Search over biaxial strain in the (001) plane for a target strain normal to the plane in CoPd2RuSi8 (P4mm)

At what biaxial strain in the (001) plane does the strain normal to the plane of CoPd2RuSi8 (P4mm) come to 2.527 %, within 0.500 %? To answer this, we carried out PBEsol calculations with VASP. Only the settings -3, -1.5, +1.5 and +3 % are accessible in these calculations.

The first run, at +3 %, gives -4.527 %.

At this point the value is too low. It is known that a crystal that is stretched in a plane usually gets thinner across it. Following this, we chose +1.5 %, which gives -2.176 %.

The linear estimate based on the last two runs is about -1.5 %. At -1.5 %, the nearest setting available, the result is 2.281 %.

This is within the tolerance, so the search is complete.

Each run mentioned in the text appears in the table below, arranged in the order of calculation.

| strain (%) | normal strain (%) |
|---|---|
| 3 | -4.527 |
| 1.5 | -2.176 |
| -1.5 | 2.281 |